The task is to find the biaxial strain in the (0001) plane at which Si2Ge2SnC (P3m1) has a density of 4.58 g/cm³. A result within 0.02 g/cm³ counts. We use r2SCAN in VASP 6.6.1. Keep in mind that we cannot pick any setting we like. Runs exist for -2, -1, 0, +1 and +2 % and nothing else.

First try: 0 %. This gives 4.72 g/cm³.
Physics tells us that stretching a crystal usually lowers its density. The value is too high, so we step to +1 %. The result is 4.64 g/cm³.
From a straight line through the last two results, we expect the target near +1.7 %. The nearest setting on offer is +2 %. There we get 4.57 g/cm³.
That meets the tolerance. No further runs are needed.